This entry tracks the search for the biaxial strain in the (10-10) plane that brings the volume per atom of TaNbMoP3 (R3) to 15.33 Å³, within 0.03 Å³, using PBEsol calculations in VASP. We only have calculations at -1.6, -0.8, 0, +0.8 and +1.6 %, so those are the settings to choose from.

The first run, at 0 %, gives 15.05 Å³. The value so far is too low. Since stretching a crystal usually gives it more volume, the next setting to try is +1.6 %, which gives 15.33 Å³. That is within the tolerance, so the search stops here.